Screening of crystals of space group P1 that contain sulfur for a target volume per atom

Among 13 crystals of space group P1 that contain sulfur, one with a volume per atom of 26.94 Å³, within 0.50 Å³, is sought. The volume per atom is calculated for one candidate at a time at the PBE level with VASP. For every candidate, the mean atomic mass is already available and is listed below.

```json
[
  {"candidate": "Be2S3", "mean atomic mass (u)": 22.8},
  {"candidate": "Zn2Be3Cd2Hg3S10", "mean atomic mass (u)": 65.2},
  {"candidate": "S", "mean atomic mass (u)": 32.1},
  {"candidate": "ScAsS", "mean atomic mass (u)": 50.6},
  {"candidate": "Ti2GaS3", "mean atomic mass (u)": 43.6},
  {"candidate": "Mg3Zn7S10", "mean atomic mass (u)": 42.6},
  {"candidate": "GaHgS", "mean atomic mass (u)": 100.8},
  {"candidate": "Mg3ZnS4", "mean atomic mass (u)": 33.3},
  {"candidate": "Zn4SeS3", "mean atomic mass (u)": 54.6},
  {"candidate": "ZnCdSe4S2", "mean atomic mass (u)": 69.7},
  {"candidate": "ZrHf3S8", "mean atomic mass (u)": 73.6},
  {"candidate": "Sn4Se3S", "mean atomic mass (u)": 93.0},
  {"candidate": "Mg3Cd2S5", "mean atomic mass (u)": 45.8}
]
```

The choice of candidates is guided by earlier results for crystals of space group P1 that contain sulfur, in which those with a higher mean atomic mass mostly show a larger volume per atom.

The first candidate, Be2S3, yields a volume per atom of 16.00 Å³.

Since this result is too low, a crystal with a higher mean atomic mass is selected next: ZrHf3S8, with 73.6 u, which gives 26.66 Å³.

With this value, the target of 26.94 Å³ is reached, and this crystal was taken as the answer after two runs.